### Finding the pressure at which YAlO3 (R32) reaches the wanted mean nearest-neighbour distance

The question here is at which pressure the mean nearest-neighbour distance of YAlO3 (R32) reaches 2.025 Å, within 0.001 Å. I answered it with PBE calculations in the unnamed code. I should say that runs are possible at 0, 2, 4, 6 and 8 GPa and at nothing in between.

At 8 GPa, the first calculation gave 1.995 Å. The value so far is too low. Since pressure usually brings the atoms closer together, the next setting belongs on the side that corrects this, so I tried 6 GPa, which gives 2.002 Å. The linear estimate from the two latest runs is about -0.6 GPa. At 0 GPa, the nearest setting available, the result was 2.025 Å. That meets the target within the tolerance, so there was no need to go further. In all, the search used three runs.